### WSeS (P-6m2): finding the biaxial strain in the (0001) plane that gives a target effective hole mass

To find the biaxial strain in the (0001) plane at which WSeS (P-6m2) has an effective hole mass of 0.732 mₑ, within 0.010 mₑ, a series of PBE+D3(BJ) calculations was run in GPAW. Runs can be performed at -1, 0, +1 and +2 %, and at no settings in between.

The first run, at 0 %, gives 0.704 mₑ. The value is below the target. Since one run alone does not indicate the direction, a second calculation follows at −1 %, yielding 0.753 mₑ. Both neighbouring settings, −1 % and 0 %, miss the tolerance, although the target of 0.732 mₑ lies between their results. The search therefore reports −1 % as the closest, with 0.753 mₑ. Interpolating linearly between the two results gives an estimate of about −0.6 %.